The workflow varies the strain along [001] under uniaxial stress for Sr2TiCoO6 (P4/mmm). It stops when the calculated volume per atom is within 0.01 Å³ of 12.09 Å³. All runs use CHGNet 0.3.0 in the chgnet package. Calculations are restricted to the settings 0, +1.5, +3 and +4.5 %.

A first calculation is made at 0 %. It returns 11.85 Å³. The value so far is too low. Since stretching a crystal usually gives it more volume, the next setting is taken from the side this points to. That setting is +1.5 %. It gives 11.89 Å³.

The direction was right, but the step was too small. A run at +3 %, further along, follows. The result is 11.98 Å³. The linear estimate through the two latest points is +4.8 %. Rounded to an available setting, this is +4.5 %. The calculation there gives 12.09 Å³. This meets the tolerance. The workflow ends the search.